The aim is to find the biaxial strain in the (0001) plane at which MgAl2Se2S2 (R-3m) has a volume per atom of 21.29 Å³ to within 0.04 Å³, using PBE+D3(BJ) in VASP 6.6.1. Calculations can only be run at the following settings: -2.4, -1.6, -0.8 and 0 %.

A first calculation at 0 % yields 22.07 Å³. The value so far is too high. Since stretching a crystal usually gives it more volume, the next run uses −1.6 %, which gives 21.55 Å³. From the last two runs, a linear estimate gives roughly −2.40 %. The run at −2.4 %, the closest available, yields 21.28 Å³. This is close enough to 21.29 Å³, and the search ends after three runs.